We search for the pressure that brings the density of SiO2 (P3_221) to 3.9 g/cm³ within 0.1 g/cm³, using LDA in the unnamed plane-wave code. Runs are available at -2, -1, 0, 0.9, 2.1, 4.5, 9 and 30 GPa and at no other setting.

We start at 0 GPa and obtain 2.7 g/cm³. With the value too low, the study turns to the side that the physics favours, because pressure raises the density. It runs 0.9 GPa and obtains 2.8 g/cm³.

The last two runs define a straight line that hits the target at about 10.80 GPa. We calculate at the nearest available setting, 9 GPa, which gives 3.2 g/cm³. The linear estimate from the last two runs points to about 23.17 GPa, so we run at 30 GPa, the closest available setting. It yields 3.9 g/cm³. The result lies within the tolerance, which ends the search after four runs.